Calculations with PBEsol in VASP 6.6.1 tell us at which strain along [0001] under uniaxial stress the maximum zone-centre phonon frequency without LO shift of YScAlN3 (P3m1) equals 666.60 cm⁻¹ within 0.80 cm⁻¹. Only the settings -2, -1, 0, +1 and +2 % are available for a run, and the search stays within them.

At 0 %, the first calculation yields 659.52 cm⁻¹. This is too low, and a single run does not show which way to go. A second run at -2 % gives 666.08 cm⁻¹. This meets the target of 666.60 cm⁻¹ within the tolerance, after two runs in total.